Finding the strain along [100] under uniaxial stress that gives VNiPt (Imm2) a set mean nearest-neighbour distance

CP2K 2026.2 calculations with PBE guide the search. The target is a mean nearest-neighbour distance of 2.612 Å for VNiPt (Imm2), within 0.001 Å. We vary the strain along [100] under uniaxial stress. We restrict the search to the settings we can compute, which are -2, -1, 0, +1 and +2 %.

At 0 % the calculation gives 2.609 Å. The value is too low. One run does not show which way to go, so we try -1 %. It gives 2.612 Å. This is close enough. We end the search here.